The aim is to determine at which share of Se replaced by S the band gap of PtSnSe4 (single layer) reaches 1.70 eV, within 0.03 eV. This is addressed with calculations at the HSE06 level in VASP. The crystal structures had been relaxed with r2SCAN beforehand. Calculations are available only at 0, 25, 50, 75 and 100 %.

The search begins at 0 %, where the result is 1.59 eV.

A value that is too low at the very edge of the range leaves only one direction open. Accordingly, 25 % is tried next, with a result of 1.69 eV.

The value is thus close enough to the target of 1.70 eV, and the search concludes.